At which biaxial strain in the (0001) plane does the mean nearest-neighbour distance of CrMoCN (P3m1) reach 2.081 Å, within 0.002 Å? Calculations with PBEsol in VASP 6.6.1 answer this. The available settings are limited to -2, -1, 0, +1 and +2 %.

At 0 %, the first result is 2.066 Å.
So far the value was too low. The next setting, +2 %, lies on the side indicated by the fact that stretching a crystal usually moves its atoms apart. Its result was 2.085 Å.
With the target between the values at 0 % and +2 %, the run at +1 % comes next and gives 2.075 Å.
The target of 2.081 Å falls between the results of the neighbouring settings +1 % and +2 %. No setting lies between them, and neither result is within the tolerance. +2 % gives the closest value, 2.085 Å. Linear interpolation estimates the crossing at about +1.6 %.

Below, each run appears in the order in which it was made.

```
strain (%)  mean nearest-neighbour distance (Å)
0                                         2.066
2                                         2.085
1                                         2.075
```